Finding the strain along [001] under uniaxial stress at which the uniaxial stress of SnC3 (P-4m2) is 1.9 GPa, within 0.5 GPa, took several PET-OMAD-S+D3(BJ) calculations in UPET, which I describe below. Bear in mind that the calculations can be set up at -1.6, -0.8, +0.8 and +1.6 % and at no other settings.

The first setting was -1.6 %, with a result of -5.9 GPa. Since the value was too low and more stretching needs more tensile stress, the sensible next step was -0.8 %. It gave -3.1 GPa. A straight line through the last two runs reaches the target at about +0.63 %, and the nearest setting available is +0.8 %, which gave 2.0 GPa. Since this lies within the tolerance, the search was complete after three runs.